Screening of films that contain oxygen for a target electron affinity

The question addressed is which of 9 films that contain oxygen has an electron affinity of 4.214 eV, within 0.100 eV. The electron affinity is calculated one candidate at a time with LAK in VASP 6.6.1. All calculations were performed on structures previously relaxed with r2SCAN.

Earlier calculations provide the band gap of every candidate, as shown below.

```
candidate,crystal structure,film,band gap (eV)
TiO2(001),C2/m,12.5 Å,3.12
PbHBrO(100),Pnma,3.6 Å,3.05
InHO2(100),Pmn2_1,10.0 Å,2.23
Ba2YNbO6(110),Fm-3m,12.0 Å,2.68
LaCuO2(11-20),R-3m,7.6 Å,2.25
AlAgO2(010),Pna2_1,3.4 Å,1.94
Mg5ZnO6(010),Cmmm,6.3 Å,2.80
LiBO2(010),P2_1/c,10.9 Å,5.90
MgGeO3(001),Pnma,7.4 Å,2.57
```

For films that contain oxygen, it is known from earlier results that a larger band gap mostly goes with a smaller electron affinity. Candidates are chosen with this in mind. A first calculation was made for LiBO2(010), giving 0.904 eV. To bring the result up, a candidate with a smaller band gap is needed. The next calculation is for TiO2(001), with a band gap of 3.12 eV, and gives 4.163 eV. With this result, the crystal sought is identified, and the search is stopped.